# Locating the share of Se replaced by Te at which Zn5Se2S3 (C2) reaches a set mean nearest-neighbour distance

Question: at which share of Se replaced by Te does the mean nearest-neighbour distance of Zn5Se2S3 (C2) reach 2.413 Å, within 0.002 Å? We answer it with calculations using Stillinger-Weber in LAMMPS 22 Jul 2025. The available settings are 0, 25, 50, 75 and 100 %. There are no runs at any other setting.

The first run is at 0 % and gives 2.378 Å. We started at one end of the settings and landed too low. So the search continues on the only side left, with 50 %, giving 2.402 Å. A linear estimate from the last two runs gives about 73 %. The closest available setting is 75 %, and it gives 2.414 Å. That is within the tolerance, so the search stops here.

For reference, the runs just described, in the order they were carried out:

| share replaced (%) | mean nearest-neighbour distance (Å) |
|---|---|
| 0 | 2.378 |
| 50 | 2.402 |
| 75 | 2.414 |